Which of the crystals that contain manganese has the wanted maximum zone-centre phonon frequency without LO shift

The question is which of 11 crystals that contain manganese has a maximum zone-centre phonon frequency without LO shift of 173.3 cm⁻¹, within 20.0 cm⁻¹. The maximum zone-centre phonon frequency without LO shift is calculated for one candidate at a time, with PBE in VASP 6.6.1. The mean atomic mass of all candidates is already available. It is listed below.

```
candidate   structure  mean atomic mass (u)
MnCd        CsCl type                 83.67
MnRu        CsCl type                 78.00
Mn2ZnNi        P4/mmm                 58.49
SrMnO3       P6_3/mmc                 38.11
MnCrB8           C2/m                 19.34
MnAu2          I4/mmm                149.63
MnInNi2       Heusler                 71.79
MnCu3      Cu3Au type                 61.39
MnGaFePt        F-43m                 93.90
MgMnO2           R-3m                 27.81
MnZn        CsCl type                 60.16
```

Among crystals that contain manganese, a higher mean atomic mass mostly goes with a lower maximum zone-centre phonon frequency without LO shift. Earlier results show this. We use it to choose the next candidate.

The first crystal tried is SrMnO3. The result is 668.2 cm⁻¹. The result is too high. The search moves to a higher mean atomic mass. The next candidate is MnGaFePt, at 93.90 u. It yields 223.4 cm⁻¹. The value lies above the target. So the next candidate should have a higher mean atomic mass. We take MnAu2, whose mean atomic mass is 149.63 u. The result is 173.6 cm⁻¹. This crystal meets the target within the tolerance. No further candidates are needed.